We sought which of 12 crystals of space group P3m1 has an elastic constant C11 of 88.56 GPa, within 4.00 GPa, calculating the elastic constant C11 one candidate at a time with PET-OMat-S in UPET 0.3.1. From earlier calculations, the volume per atom is available for all candidates. These values are listed below.

```json
[
  {"candidate": "Y3Al2GaN6", "volume per atom (Å³)": 14.64},
  {"candidate": "Al2GaAs3", "volume per atom (Å³)": 23.63},
  {"candidate": "AlGa2In3P6", "volume per atom (Å³)": 23.60},
  {"candidate": "Al4GaInAs6", "volume per atom (Å³)": 24.53},
  {"candidate": "AlTlAsP", "volume per atom (Å³)": 25.77},
  {"candidate": "Sr4AlGa3Si4H4", "volume per atom (Å³)": 18.98},
  {"candidate": "NiAuSnBi", "volume per atom (Å³)": 21.63},
  {"candidate": "TiCuAg", "volume per atom (Å³)": 15.66},
  {"candidate": "HfTaVN3", "volume per atom (Å³)": 10.48},
  {"candidate": "Mn2TeSe", "volume per atom (Å³)": 28.96},
  {"candidate": "CdCuS2", "volume per atom (Å³)": 21.54},
  {"candidate": "CdAg2Au", "volume per atom (Å³)": 18.69}
]
```

The choice among the candidates is guided by earlier results for crystals of space group P3m1, in which a larger volume per atom mostly came with a lower elastic constant C11. The first candidate is Sr4AlGa3Si4H4, with a calculated elastic constant C11 of 137.59 GPa. Being too high, this led us to a candidate with a larger volume per atom, namely NiAuSnBi (21.63 Å³), for which the calculation gives 118.15 GPa. On a linear estimate, the target should be met at a volume per atom near 25.66 Å³. AlTlAsP, with a volume per atom of 25.77 Å³, is the nearest of the remaining crystals and gives 90.99 GPa. Since this lies within the tolerance, this crystal is the one that was looked for, and three runs were needed in all.